**Tuning the volume per atom of ZnO (wurtzite) through the strain along [0001] under uniaxial stress**

We now ask at which strain along [0001] under uniaxial stress the volume per atom of ZnO (wurtzite) reaches 11.57 Å³, to within 0.01 Å³, and we answer this with calculations using rigid-ion Morse in LAMMPS 22 Jul 2025. The only settings at which we can run the calculation are -1.5, 0, +1.5 and +3 %.

The first run, at 0 %, gives 11.63 Å³.

So far the result is too high. Physics tells us that stretching a crystal usually gives it more volume, and following that hint we move to -1.5 %, where the value comes out at 11.57 Å³. This meets the target of 11.57 Å³ within the tolerance, which brings the search to an end.